The target is a maximum zone-centre phonon frequency without LO shift of 245.67 cm⁻¹, within 20.00 cm⁻¹. The candidates are 13 crystals of space group P-3m1. Each is calculated in turn with LDA in CP2K 2026.2.

We already know the mean atomic mass of every candidate. The table lists these values.

```json
[
  {"candidate": "BSbP2", "mean atomic mass (u)": 48.6},
  {"candidate": "GeSb4Se4", "mean atomic mass (u)": 97.3},
  {"candidate": "Si5Sn", "mean atomic mass (u)": 43.2},
  {"candidate": "ScGa2InO6", "mean atomic mass (u)": 39.5},
  {"candidate": "ZnNiSn2", "mean atomic mass (u)": 90.4},
  {"candidate": "Ge3Sn", "mean atomic mass (u)": 84.1},
  {"candidate": "Sc2Se3", "mean atomic mass (u)": 65.4},
  {"candidate": "Sc2Ge2Te5", "mean atomic mass (u)": 97.0},
  {"candidate": "Ga2InBiO6", "mean atomic mass (u)": 55.9},
  {"candidate": "SiGe3", "mean atomic mass (u)": 61.5},
  {"candidate": "ZnPb2Te2S", "mean atomic mass (u)": 127.8},
  {"candidate": "AlAg", "mean atomic mass (u)": 67.4},
  {"candidate": "GePb2Se3", "mean atomic mass (u)": 120.7}
]
```

For crystals of space group P-3m1, mean atomic masses and maximum zone-centre phonon frequencies without LO shift mostly move in opposite directions in earlier results. So a higher mean atomic mass points to a lower maximum zone-centre phonon frequency without LO shift. The choice follows this rule.

The search begins with BSbP2. It gives 812.12 cm⁻¹.

This is too high. So a crystal with a higher mean atomic mass comes next. That is ZnPb2Te2S, with a mean atomic mass of 127.8 u. It gives 196.32 cm⁻¹.

A linear estimate asks for a mean atomic mass of about 121.5 u. Of the remaining crystals, GePb2Se3 is nearest, with 120.7 u. This gives 171.73 cm⁻¹.

GePb2Se3 breaks the rule of thumb. Its result moved away from the target. The mean atomic mass does not settle the matter alone. We keep searching. To bring the value up, a crystal with a lower mean atomic mass is chosen: Sc2Ge2Te5, at 97.0 u. It gives 248.14 cm⁻¹.

The result meets 245.67 cm⁻¹. So this crystal is the answer.